Which of the crystals of space group P-3m1 has the wanted formation energy

Which of 11 crystals of space group P-3m1 has a formation energy of -0.9521 eV/atom, within 0.0700 eV/atom? The formation energy is calculated for one candidate at a time, with PBE in Quantum ESPRESSO 7.5.

The mean nearest-neighbour distance of every candidate is known from earlier calculations. Here they are.

| candidate | mean nearest-neighbour distance (Å) |
|---|---|
| Cs2NaPb3I9 | 3.399 |
| TiNb2CN2 | 2.171 |
| MgAu2SiO4 | 1.970 |
| Hf4Al2CN | 2.433 |
| TiWN2 | 2.156 |
| ScIn3O6 | 2.137 |
| SrZn2N2 | 2.251 |
| ZnPtSe2 | 2.660 |
| AlIn2As3 | 2.761 |
| K3Cr2CuO8 | 1.934 |
| Ca2PbBr6 | 3.087 |

Earlier results for crystals of space group P-3m1 show that a larger mean nearest-neighbour distance mostly goes with a higher formation energy. We use this to choose.

Start with MgAu2SiO4. The result is -1.2153 eV/atom. The value is too low. A larger mean nearest-neighbour distance should help, so we try TiWN2 (2.156 Å). It gives -0.9163 eV/atom. This is the crystal we were looking for.